In this section I look for the thickness of a film with (110) faces that brings the mean nearest-neighbour distance of SrAg2 (Imma) to 2.9658 Å, within 0.0020 Å, with calculations done in UPET 0.3.1 at the PET-OMat-S level. Only the settings 4.1, 6.2, 8.2 and 10.3 Å were available for the runs.

A first run was made at 4.1 Å and gave 2.9186 Å. A value below the target was obtained in the first run, which used a setting at one end of the range. The search is therefore continued on the one remaining side, with 8.2 Å. The result is 2.9577 Å. Because the last step was in the right direction but too small, 10.3 Å was tried next, further along, and it gives 2.9650 Å. Since this result lies within the tolerance, the search was complete after three runs.